The target is a volume per atom of 19.0 Å³, within 0.5 Å³. The candidates are 9 crystals of three elements. They are calculated one after the other with r2SCAN+D3(BJ) in VASP. Already known for all candidates is the mean atomic mass, listed here:

```
candidate,mean atomic mass (u)
Zr2Sn3Se10 (C2/m),88.6
InBiS3 (Cm),84.0
Cu2TeS (P4mm),71.7
Hf3TiSe8 (C2/m),101.3
Mg2PI (R3m),51.6
CdCN2 (R-3m),38.1
MgGeP2 (R-3m),39.7
Pt2Se3S (P-3m1),109.9
AlPbTe3 (P-31m),123.4
```

For crystals of three elements, mean atomic mass and volume per atom mostly rise together in earlier results. A higher mean atomic mass thus points to a larger volume per atom. This rule is limited to crystals of three elements. The search begins with Pt2Se3S. The result is 20.5 Å³. Above target. We move to a lower mean atomic mass and calculate Hf3TiSe8, at 101.3 u. This gives 24.3 Å³. Hf3TiSe8 does not follow the rule of thumb. Its result lies further from the target. The mean atomic mass is clearly not the only factor, and the search goes on. Since the result is too high, the next choice is Cu2TeS, with a lower mean atomic mass of 71.7 u. The calculation gives 19.1 Å³. The result matches the target within the tolerance. The search ends with this crystal after three runs.